## Finding a crystal with a chosen formation energy among crystals that contain silicon

Our search covers 13 crystals that contain silicon. The target is a formation energy of -2.07 eV/atom with a tolerance of 0.10 eV/atom. Each step is one calculation with AM05 in SIESTA. We start from what is known. The following table lists the mean atomic mass of each candidate.

\begin{tabular}{lr}
\hline
candidate & mean atomic mass (u) \\
\hline
SiGe8SnC2 (Cm) & 63 \\
Si7Ge9 (Cm) & 53 \\
WSi2 (P6\_222) & 80 \\
SiGe (wurtzite) & 50 \\
Si3CO8 (P3m1) & 19 \\
Ca3SiO (Imma) & 33 \\
Si8GeSn6C (Cm) & 64 \\
SnSiO4 (C222\_1) & 35 \\
Si3SnO8 (P3m1) & 28 \\
TiSi3O8 (P3m1) & 22 \\
SiGe3 (P-4m2) & 61 \\
CoSi (CsCl type) & 44 \\
Si4Ge7Sn3 (R3m) & 70 \\
\hline
\end{tabular}

Among crystals that contain silicon, a higher mean atomic mass has mostly gone with a higher formation energy in earlier results. This helps us decide which candidate to try. First in line is SiGe8SnC2. The calculated formation energy is 0.37 eV/atom. Too high. To bring the value down, we move to a lower mean atomic mass. The next candidate is Si3CO8 with 19 u, and it gives -2.12 eV/atom. That is close enough to -2.07 eV/atom, and the search ends with this crystal.